The task is to find, among 12 crystals that contain indium, one whose volume per atom is 12.14 Å³ to within 0.60 Å³. Each candidate is calculated in turn with PET-OMAD-S in UPET 0.3.1.

We already know the mean atomic mass of all candidates:

```
candidate           mean atomic mass (u)
YSc4InN6 (C2/m)                     39.0
In2Ni3Sb2 (C2/m)                    92.7
In4SbAsP2 (Pm)                      89.7
In4Ni6AgPd (Pmm2)                   85.5
In4AgAu2Sn3 (Amm2)                 131.7
ScInAsN (P3m1)                      62.2
AlIn7As8 (Pmm2)                     89.4
Al2InAs2N (I-4m2)                   55.4
Al2In2Sb3As (Amm2)                  90.5
AlIn3As2P2 (Pm)                     72.9
ScAl2InN4 (I-4)                     33.7
In2SbP (R-3m)                       95.6
```

Among crystals that contain indium, a higher mean atomic mass mostly goes with a larger volume per atom, according to earlier results. This helps us choose the next candidate.

Starting with In4SbAsP2, we find a volume per atom of 28.27 Å³. Too high. We therefore choose YSc4InN6, whose mean atomic mass is lower (39.0 u), and find 11.91 Å³. Since this crystal meets the target, the search is finished after two runs.